Target: a density of 4.622 g/cm³ for Y4S3O3 (Pm), tolerance 0.200 g/cm³. Variable: share of Y replaced by Lu. Calculations: PBEsol in VASP. The accessible settings are limited to 0, 25, 50, 75 and 100 %.

The first run, at 50 %, gives 6.256 g/cm³. The value is too high, and the direction of change is not yet known. A second run at 25 % gives 5.356 g/cm³. By a linear estimate, the target lies at about 5 %. Running at the nearest available setting, 0 %, gives 4.519 g/cm³. This satisfies the tolerance, so no further runs are needed. Total: three runs.